### Tuning the mean nearest-neighbour distance of LiCl (rock salt) by pressure

Using VASP 6.6.1 with r2SCAN, we search for the pressure giving LiCl (rock salt) a mean nearest-neighbour distance of 2.488 Å, within 0.005 Å. The available settings are 0, 1.5, 3, 4.5 and 6 GPa, and runs are limited to these.

We start at 1.5 GPa and obtain 2.513 Å. The value so far is too high. Since pressure usually brings the atoms closer together, the next run uses 3 GPa, which gives 2.487 Å. That is close enough to the target of 2.488 Å, and the search stops here.